The density of Rb2S (antifluorite) is to be brought to 2.856 g/cm³, within 0.006 g/cm³, by adjusting the biaxial strain in the (001) plane. All runs use MACE-MPA-0 in MACE. Only the settings -3, -2, -1 and 0 % are accessible to the calculations.

The run at 0 % returns 2.818 g/cm³.

At this stage the result is too low. It is known that stretching a crystal usually lowers its density. The search therefore moves to −1 %, where the value is 2.856 g/cm³.

The value is sufficiently close to the target of 2.856 g/cm³, and the search is complete after two runs.